Problem: at which pressure does the minimum direct gap of La2HfPbO6 (R-3) reach 2.567 eV, within 0.010 eV? We answer this with calculations using rev-vdW-DF2 in CP2K. Before these calculations, all structures had been relaxed with r2SCAN. The allowed settings are 0, 1.5, 3 and 6 GPa, and no others.

At 6 GPa, the calculation gives 2.361 eV. A first result below the target at the outermost setting leaves only one direction open. The search therefore turns to 1.5 GPa and finds 2.568 eV. This lies within the tolerance, so we are done.